A target longitudinal speed of sound among crystals of space group R3m

The target is a longitudinal speed of sound of 3.514 km/s, with a tolerance of 0.200 km/s, and the candidates are 14 crystals of space group R3m. Their longitudinal speed of sound is calculated one by one with PET-OMAD-S in UPET 0.3.1.

For all candidates the mean atomic mass is available in advance, as shown below.

| candidate | mean atomic mass (u) |
|---|---|
| Ti3VWC5 | 43.8 |
| CdPbSeS | 107.7 |
| ZrNbSiC | 56.1 |
| AlGaSbAs | 73.3 |
| GaInAsN | 68.4 |
| Hf3CN | 112.3 |
| ScNbCS | 45.5 |
| GeSnSeS | 75.6 |
| Ga3In2SbAs4 | 86.0 |
| AlBP2 | 24.9 |
| YSc2InN4 | 43.7 |
| NbSiC2 | 36.3 |
| Zn4CdTe5 | 101.2 |
| AgSbSeS | 85.2 |

Earlier results suggest a useful rule for crystals of space group R3m: where the mean atomic mass is higher, the longitudinal speed of sound is mostly lower. The search followed this rule in choosing candidates.

1. The first calculation is made for GaInAsN and gives 3.967 km/s.
2. With the result too high, GeSnSeS is chosen next for its higher mean atomic mass of 75.6 u. It gives 3.813 km/s.
3. A linear estimate from the two most recent results places the target near a mean atomic mass of 89.6 u. Among the crystals left, Ga3In2SbAs4, with 86.0 u, is closest and yields 4.080 km/s.
4. The calculation for Ga3In2SbAs4 departs from the expected trend and moves away from the target. This indicates that other factors besides the mean atomic mass play a part. The search continues with the remaining candidates. Since the result lies above the target, the next candidate should have a higher mean atomic mass. This is Zn4CdTe5, with 101.2 u, and its calculation gives 3.581 km/s.

This crystal is therefore the one that was sought, found after four runs.